The aim was to find which of 9 crystals that contain indium had a band gap of 3.9 eV, within 0.1 eV. The band gap was calculated for one candidate at a time with HSE06@PBE in GPAW 26.7.0. Structure relaxation had been done earlier with PBEsol.

The table below gives the known mean atomic mass of every candidate.

```
candidate	structure	mean atomic mass (u)
Al3In2AsP4	Imm2	51
In4SiSnO10	Amm2	48
In2Se3	Cc	93
AlInSe3	R3c	76
LiInO2	R-3m	38
Al5In2Sb3AsP3	Cm	64
Ga4InBN6	P3m1	41
KInBrCl	P4mm	67
RbInTe2	I4/mcm	114
```

Earlier data on crystals that contain indium linked a higher mean atomic mass with a smaller band gap in most cases. This relation, limited to crystals that contain indium, directed the search.

First, RbInTe2 was calculated. Its band gap came out as 1.7 eV.

Below target, so the search moved to a lower mean atomic mass: Al5In2Sb3AsP3 (64 u) gave 1.3 eV.

For Al5In2Sb3AsP3, the value went the wrong way despite the rule of thumb. The mean atomic mass alone did not decide the outcome, and the search went on. Since the value fell short of the target, LiInO2 was chosen for its lower mean atomic mass of 38 u. Its result was 3.9 eV.

This was the crystal sought, and the search for 3.9 eV ended after three runs.